Setting the volume per atom of LaAl4Co (Pmma) with the strain along [001] under uniaxial stress: a worked example

We want the volume per atom of LaAl4Co (Pmma) to equal 17.64 Å³, within 0.01 Å³. The setting we vary is the strain along [001] under uniaxial stress. Each run is a PBEsol calculation in VASP 6.6.1. Keep in mind that only a few settings are available. They are -2.4, -1.6, -0.8 and 0 %.

The first run is at 0 %. It gives 17.72 Å³. The current value is too high. Here the physics helps, since stretching a crystal usually gives it more volume. The next setting is therefore -0.8 %. It gives 17.64 Å³. We have hit the target within the tolerance. The search is over.